### Locating the pressure at which NaF (rock salt) attains a target volume per atom

At which pressure does the volume per atom of NaF (rock salt) come to 11.91 Å³, within 0.08 Å³? This question is addressed by rSCAN calculations performed with GPAW 26.7.0. The settings considered here are limited to 0, 2, 4 and 8 GPa.

At 0 GPa, the first run returns 12.14 Å³.

The result to date is too high. It is established that pressure lowers the volume per atom, so the search continues with 2 GPa, for which a value of 11.74 Å³ is obtained.

The target of 11.91 Å³ is bracketed by the neighbouring settings 0 GPa and 2 GPa, but both results lie outside the tolerance. The best available setting is 2 GPa, which gives 11.74 Å³, and a straight-line interpolation puts the target at approximately 1.2 GPa.